Which biaxial strain in the (110) plane gives ZnSe (zinc blende) a band gap of 2.31 eV? A deviation of up to 0.03 eV is accepted. The band gap is calculated with G0W0@PBE in VASP. Before these calculations, each structure was relaxed with PBEsol. Only 0, +1, +2 and +3 % are open to calculation.

At 0 %, the result is 2.39 eV.

The value from the first run is too high. That run used an extreme setting, so every remaining setting lies on one side. We try +2 % next and get 2.11 eV.

Assuming a straight line through the last two runs, the target falls at about +0.6 %. The nearest setting, +1 %, gives 2.25 eV.

No setting meets the target of 2.31 eV. The neighbouring settings 0 % and +1 % bracket it, but neither result is within the tolerance. The closer one is +1 %, with 2.25 eV. A straight line between the two results reaches 2.31 eV at about +0.6 %.